Task: find the share of S replaced by Se at which the lattice parameter a of MoS2 (single layer) reaches 3.32 Å, within 0.01 Å. Calculations with PBE in VASP answer this. The available settings are 0, 16.7, 50, 83.3 and 100 %, and nothing in between can be run.

A first calculation at 50 % returns 3.25 Å.

The value falls short of the target. To find the direction, a second run is made at 100 %. Result: 3.32 Å. This lies within the tolerance. Done in two runs.